Finding the strain along [0001] under uniaxial stress that gives CaLu2ZrCu4 (R-3m) the wanted mean nearest-neighbour distance

Here we search for the strain along [0001] under uniaxial stress that gives CaLu2ZrCu4 (R-3m) a mean nearest-neighbour distance of 2.801 Å, within 0.002 Å. Each run is a calculation with MACE-MPA-0 in MACE. Only the settings -1.5, -0.75, 0, +0.75 and +1.5 % can be used for the runs, so we have to pick from this list.

The calculation at 0 % comes first and gives 2.821 Å. So far the value is too high. Here some physics helps: stretching a crystal usually moves its atoms apart. Following that, we try −1.5 % and get 2.801 Å. Good, that lies within the tolerance of the target value. The search ends here.